# Search among crystals of space group Pmm2 for a target mean nearest-neighbour distance

To find which of 9 crystals of space group Pmm2 reaches a mean nearest-neighbour distance of 2.68 Å within 0.02 Å, the mean nearest-neighbour distance is calculated for one candidate after another with PBE in Quantum ESPRESSO.

The mean atomic mass of each candidate is already known and is listed below.

```
candidate   mean atomic mass (u)
ZrHClO                     35.92
Y2Zn4CoPb4                120.64
Ta2CN                      96.98
Be3AsP                     26.59
TiCu2W                     89.70
ZrTi3Si4                   43.40
FeNi2Rh                    69.04
BaZr2SnO6                  53.45
Co2NiRh                    69.87
```

The choice follows a trend seen in earlier results for crystals of space group Pmm2: where the mean atomic mass is higher, the mean nearest-neighbour distance is mostly larger.

1. Run 1 is Co2NiRh. Its mean nearest-neighbour distance is 2.53 Å.
2. This is too low, so the next candidate has a higher mean atomic mass: TiCu2W, with 89.70 u. It gives 2.67 Å.

This crystal meets the criterion, so no further candidates are checked.